**Matching a required shear modulus within crystals of space group P31m**

Among 11 crystals of space group P31m, a crystal with a shear modulus of 74.81 GPa (tolerance 3.00 GPa) is sought. Candidates are calculated one after the other with PET-OMat-S+D3(BJ) using UPET. For each candidate, the mean nearest-neighbour distance from earlier calculations is given in the table below.

| candidate | mean nearest-neighbour distance (Å) |
|---|---|
| B6Sb5P | 2.121 |
| Zn6P3Br2Cl | 2.358 |
| Hg6TeS5 | 2.585 |
| B6SbP5 | 1.971 |
| Zn6TeS5 | 2.353 |
| Sn3Se5S | 2.673 |
| Mg3Si2SnN6 | 1.843 |
| Al5GaIn6Se6S6 | 2.491 |
| Cd6TeS5 | 2.560 |
| Cd6TeSe2S3 | 2.584 |
| GaIn2B3P3N3 | 1.802 |

For crystals of space group P31m, a lower shear modulus has mostly been found together with a larger mean nearest-neighbour distance in earlier results, and candidates are chosen on this basis.

The search is begun with GaIn2B3P3N3, for which 85.71 GPa is obtained. Too high a value calls for a larger mean nearest-neighbour distance, and Mg3Si2SnN6, with 1.843 Å, is calculated next, yielding 74.48 GPa. This is the crystal that was sought, and the search ends after two runs.